## Share of P replaced by Te required for a given density of states near the Fermi level of CdSnP2 (R3m)

Calculations with PBEsol in VASP are used to find the share of P replaced by Te that gives CdSnP2 (R3m) a density of states near the Fermi level of 0.27 states/eV per atom, with a tolerance of 0.01 states/eV per atom. Runs are available at 0, 7.14, 12.5 and 25 % and at no intermediate or further settings.

The run at 0 % is the first and gives 0.16 states/eV per atom. With the first run at the edge of the range giving too low a value, the search could only move in one direction. 12.5 % was therefore used next and gave 0.20 states/eV per atom. Continuing in the same direction to 25 % gives 0.27 states/eV per atom, as the previous step was too short. This is sufficiently close to the target of 0.27 states/eV per atom, so the search ends after three runs.